This section searches 13 crystals that contain cadmium for a crystal with a Young's modulus of 38 GPa, allowing a deviation of 2 GPa. Calculations with PBE in VASP 6.6.1 are carried out for one candidate after another. Earlier calculations give the volume per atom of each candidate, as listed in the following table.

```
candidate,structure,volume per atom (Å³)
Zn3CdTe2SeS,Cm,27.0
ZnCd3SeS3,R3m,25.4
Mg4CdS5,R3m,23.6
Zn3CdO4,P-43m,13.4
Zn5CdSeS5,P3m1,21.7
Cd3Se2S,I-4m2,28.5
Zn2CdHgS4,P3m1,23.3
MgZn2CdTe4,Cm,32.3
ZnCd4TeSe4,R3m,29.8
ZnCdHg2S4,P-42m,24.9
CaCdSn2O6,R3,13.8
ZnCd3Te2Se2,P3m1,31.3
Zn2CdHgS4,Cm,23.2
```

Earlier results for crystals that contain cadmium indicate that the volume per atom and the Young's modulus mostly move in opposite directions. Candidates with a larger volume per atom are therefore expected to have a lower Young's modulus.

The search begins with ZnCdHg2S4, and the calculation gives 52 GPa. The result lies above the target, so the search turns to Cd3Se2S, whose volume per atom of 28.5 Å³ is larger. Its calculated value is 42 GPa. Drawing a straight line through the two most recent results points to a volume per atom near 29.9 Å³. Among the crystals left, ZnCd4TeSe4, at 29.8 Å³, is nearest, and its result is 41 GPa. This is too high, so the next candidate should have a larger volume per atom: ZnCd3Te2Se2, with 31.3 Å³. It gives 37 GPa. That result is within the tolerance, so this is the crystal that was sought.